At which biaxial strain in the (11-20) plane does the volume per atom of Si3N4 (P6_3/m) reach 10.73 Å³, within 0.02 Å³? We answer this with calculations using PBEsol in VASP. For this question, the runs are limited to 0, +1, +2 and +3 %. Other settings cannot be computed here.

We start at 0 % and get 10.48 Å³.

The current result is too low. We can use what we know, namely that stretching a crystal usually gives it more volume, to pick +2 % as the next setting. It gives 10.74 Å³. Good, that lies within the tolerance of the target value. The search ends here.